Among 11 films that contain antimony, we look for a surface energy of 0.84 J/m², within 0.02 J/m², and run r2SCAN in VASP 6.6.1 on one candidate at a time. The following table collects the mean nearest-neighbour distance of the candidates, taken from earlier calculations.

| candidate | crystal structure | film | mean nearest-neighbour distance (Å) |
|---|---|---|---|
| In5Sb3P2(100) | Imm2 | 4.4 Å | 2.5919 |
| Ga2InSbAs2(100) | Imm2 | 4.2 Å | 2.4785 |
| KSbS2(001) | C2/c | 14.6 Å | 2.6141 |
| Al3Ga2Sb5(100) | Imm2 | 4.4 Å | 2.6107 |
| In5Sb2As3(100) | I-4m2 | 8.9 Å | 2.6888 |
| NbFeSb(110) | half-Heusler | 4.2 Å | 2.3269 |
| Al2SbAs(11-20) | P3m1 | 8.4 Å | 2.4841 |
| Al4SbAsP2(11-20) | R3m | 6.1 Å | 2.3906 |
| Ga3In2SbAs4(11-20) | R3m | 6.3 Å | 2.4997 |
| PbSbAsO6(11-20) | P312 | 10.4 Å | 1.9014 |
| AlInSbP(11-20) | P3m1 | 8.5 Å | 2.4611 |

The choice follows a trend in earlier results for films that contain antimony: a larger mean nearest-neighbour distance usually comes with a lower surface energy.

1. We begin with Al3Ga2Sb5(100), which gives 0.51 J/m².
2. The result falls short of the target. We therefore pick AlInSbP(11-20), whose mean nearest-neighbour distance is smaller at 2.4611 Å, and obtain 0.55 J/m².
3. The value falls short, so we move to NbFeSb(110), with a smaller mean nearest-neighbour distance of 2.3269 Å. It returns 1.98 J/m².
4. A linear estimate from the last two results suggests a mean nearest-neighbour distance of about 2.4339 Å. Among those left, Al4SbAsP2(11-20) is nearest, at 2.3906 Å. Its result is 0.84 J/m².

It is the crystal the search is after, so no further candidate is checked.